### Screening films with (11-20) faces that contain nitrogen for a target electron affinity

The task is to find a crystal with an electron affinity of 2.9 eV among 11 films with (11-20) faces that contain nitrogen. A result within 0.1 eV counts. We run PBE0@PBE in GPAW, one candidate at a time. The crystal structures were relaxed beforehand, with PBEsol.

We already know the band gap of every candidate from earlier calculations. Here they are.

| candidate | crystal structure | film | band gap (eV) |
|---|---|---|---|
| YAlN2(11-20) | P3m1 | 3.4 Å | 3.331 |
| InAlN2(11-20) | P3m1 | 8.3 Å | 2.793 |
| Al2Ga5In3N10(11-20) | – | 8 Å, Al at the surface | 2.854 |
| AlBN2(11-20) | – | 7 Å, Al at the surface | 4.378 |
| Ga5In3Sb2N10(11-20) | – | 8 Å, Sb at the surface | 2.952 |
| Ga5In3As2N10(11-20) | – | 8 Å, As at the surface | 2.753 |
| AlGa2N3(11-20) | P3m1 | 6.3 Å | 3.877 |
| MgGeN2(11-20) | P3m1 | 12.8 Å | 2.632 |
| GaAlN2(11-20) | R3m | 6.3 Å | 3.981 |
| GaAl3N4(11-20) | P3m1 | 4.7 Å | 3.774 |
| Ga3AlN4(11-20) | P3m1 | 6.3 Å | 4.040 |

Among films with (11-20) faces that contain nitrogen, a larger band gap mostly goes with a smaller electron affinity. This guides our choice.

Our first calculation is for Al2Ga5In3N10(11-20). It gives 3.9 eV.

Too high, so the next pick has a larger band gap. That is GaAl3N4(11-20), at 3.774 eV, and it comes out at 2.9 eV.

This crystal meets the target, 2.9 eV, and we stop after two runs.